**Crystals of space group I4mm that contain oxygen screened for a target density**

The task is to find a crystal among 15 crystals of space group I4mm that contain oxygen whose density is 7.639 g/cm³. A deviation of 0.100 g/cm³ is allowed. We calculate one candidate after another with PBE in CP2K. The table below lists the candidates with their known mean atomic mass.

| candidate | mean atomic mass (u) |
|---|---|
| NbWO5 | 51.0 |
| Ti2GePbO6 | 47.2 |
| YBiTeO2 | 91.5 |
| YInPdO4 | 53.4 |
| MgTi2PbO6 | 42.3 |
| ZrTiPb2O6 | 64.9 |
| HfTiPb2O6 | 73.7 |
| IrWO5 | 65.2 |
| WSiO5 | 41.7 |
| TiWO5 | 44.5 |
| Sr3ZrHfO7 | 53.7 |
| Sr3HfSnO7 | 56.0 |
| RuWO5 | 52.1 |
| ScBiTeO2 | 82.7 |
| Sr3TiSnO7 | 45.1 |

We know something about crystals of space group I4mm that contain oxygen from earlier results. Their mean atomic mass and density mostly rise together. So a candidate with a higher mean atomic mass likely has a higher density.

The first calculation is for YInPdO4. It gives 6.840 g/cm³. We are below the target. Next is ZrTiPb2O6, with a higher mean atomic mass of 64.9 u. Its result is 7.613 g/cm³. The value agrees with 7.639 g/cm³ within the tolerance. So this crystal is the one we wanted.